**Search among crystals with the Heusler structure for a target Debye temperature**

This section looks for a Debye temperature of 439 K among 12 crystals with the Heusler structure, with a tolerance of 8 K. Calculations use SevenNet-l3i5 in SevenNet and are done one by one. Known values of the mean atomic mass for all candidates:

\begin{tabular}{lr}
\hline
candidate & mean atomic mass (u) \\
\hline
Hf2NiRu & 129.2 \\
ScTaFe2 & 84.4 \\
MnAlFe2 & 48.4 \\
Ni2WSn & 105.0 \\
CrAlFe2 & 47.7 \\
YInCu2 & 82.7 \\
FeRu2Pb & 116.3 \\
TaAgRu2 & 122.7 \\
TiTaFe2 & 85.1 \\
MgNi2Sn & 65.1 \\
ZrAlCu2 & 61.3 \\
FeRu2Sn & 94.2 \\
\hline
\end{tabular}

Earlier data on crystals with the Heusler structure show a trend. A higher mean atomic mass mostly comes with a lower Debye temperature.

The search begins with Hf2NiRu. The calculated Debye temperature is 199 K. To bring the value up, a crystal with a lower mean atomic mass is chosen. This is CrAlFe2 (47.7 u), which gives 435 K. This meets the target of 439 K. The search ends here.